At which strain along [100] under uniaxial stress does the volume per atom of SmZnSi (P4/nmm) reach 20.811 Å³, within 0.030 Å³? Calculations with PBE in VASP 6.6.1 answer this. Runs are available only at -4.5, -3, -1.5 and 0 %.

The run at 0 % comes first and gives 21.024 Å³. So far the value was too high. The next setting, −3 %, lies on the side indicated by the fact that stretching a crystal usually gives it more volume. Its result was 20.703 Å³.

A linear estimate from the last two results puts the target near −2.0 %. The closest setting is −1.5 %, which gives 20.869 Å³. Between the adjacent settings −3 % and −1.5 %, the result passes the target of 20.811 Å³. Both values miss the tolerance. The best available is −1.5 %, giving 20.869 Å³. Interpolating linearly, the target would be reached at about −2.0 %.